Among 14 crystals that contain tin, which one has an effective electron mass of 0.43 mₑ, within 0.06 mₑ? We calculate the effective electron mass one candidate at a time with mBJ in VASP. The geometries used here come from an earlier relaxation with PBE. Each candidate's minimum direct gap is already known from earlier calculations, and the table below lists them:

| candidate | structure | minimum direct gap (eV) |
|---|---|---|
| SnC2O6 | C222 | 3.8 |
| Ba3HfSn2O9 | P4/mmm | 3.1 |
| ScTaSn2O6 | P4/mmm | 2.5 |
| SrSnF4 | P2_1 | 4.8 |
| HfSi2SnO8 | I-4m2 | 4.2 |
| Sr3Ti2SnO9 | P-3m1 | 3.5 |
| SiGe2SnO8 | Pmmm | 3.1 |
| Mg4Zr2SiSnN8 | P1 | 3.8 |
| ZrHf2SnO8 | P-42m | 5.2 |
| HfSi2SnO8 | Pmmm | 3.3 |
| HfCd2SnO6 | R3 | 3.3 |
| Si2GeSnO8 | Pmmm | 3.4 |
| K2MgSnO4 | F-43m | 4.3 |
| Si2GeSn3O12 | P1 | 4.5 |

What guides the choice is a trend in earlier results for crystals that contain tin: where the minimum direct gap is larger, the effective electron mass is mostly larger too.

First up is SiGe2SnO8, which gives 0.30 mₑ. We're below the target, so we pick HfSi2SnO8 (Pmmm), whose minimum direct gap of 3.3 eV is larger. That gives 0.39 mₑ. With that result, close to 0.43 mₑ, this crystal is the one the search was looking for.